# Adjusting strain along [001] under uniaxial stress to reach a target volume per atom in InCuSe2 (I-42d)

To find the strain along [001] under uniaxial stress that gives InCuSe2 (I-42d) a volume per atom of 24.471 Å³ (within 0.007 Å³), we ran a series of r2SCAN calculations in the unnamed plane-wave code. Keep in mind that the calculations are available at -3, -2, -1 and 0 % and at no other settings.

A first calculation at 0 % returns 24.567 Å³. The current value is too high, and stretching a crystal usually gives it more volume. This points to −2 % as the next setting. The run gives 24.467 Å³. That result is close enough to the target, and the search ends. For reference, interpolating between the runs puts exactly 24.471 Å³ at about −1.92 %.